For HfSeS (C2/m), I look for the pressure that brings the change in volume per atom to -4.89 %, with a tolerance of 0.40 %. Each run is a PET-MAD-S 1.6+D3(BJ) calculation in UPET 0.3.1. I can only run the calculation at the following settings: 1.5, 3, 4.5 and 6 GPa.

I start with a run at 4.5 GPa and obtain -10.59 %. The value so far is too low, but I do not yet know which way to go. A second run at 6 GPa gives -12.63 %. From the last two runs, a straight line suggests about 0.3 GPa. I take 1.5 GPa, the nearest available setting, which gives -4.98 %. That is close enough to the target of -4.89 %, and I stop after three runs.